This search uses PBEsol+D3 in SIESTA to find out at which share of O replaced by S the lattice parameter a of ZnO (zinc blende) comes to 5.14 Å, within 0.04 Å. Runs can be done only at 0, 25, 75 and 100 %, and at no other settings.

The first run, at 100 %, gives 5.34 Å.

Run one used an extreme setting, and its value was too high. That leaves settings on one side only, and 25 % comes next, giving 4.73 Å.

Drawing a straight line through the last two results puts the target near 75 %. We run the nearest available setting, 75 %, and get 5.14 Å.

This result is within tolerance, and the search is done.

All of the runs above appear in the following table, in order of execution.

```
share replaced (%)	a (Å)
100	5.34
25	4.73
75	5.14
```